# Tuning the strain normal to the plane of ZrSnPb2O6 (Pmm2) by biaxial strain in the (001) plane

The task is to locate the biaxial strain in the (001) plane for which the strain normal to the plane of ZrSnPb2O6 (Pmm2) equals 0.64 %, with a tolerance of 0.10 %. All runs use PBE in GPAW 26.7.0. Because the runs were restricted to -1, -0.5, +0.5 and +1 %, intermediate settings are not considered here.

Starting at -1 %, the calculation returns 1.26 %. It is known that a crystal that is stretched in a plane usually gets thinner across it. With the current value too high, the search therefore continues at -0.5 %, where the result is 0.57 %. Since the target of 0.64 % is met within the tolerance, the search stops here. From interpolation between the runs, a value of exactly 0.64 % is expected at about -0.551 %.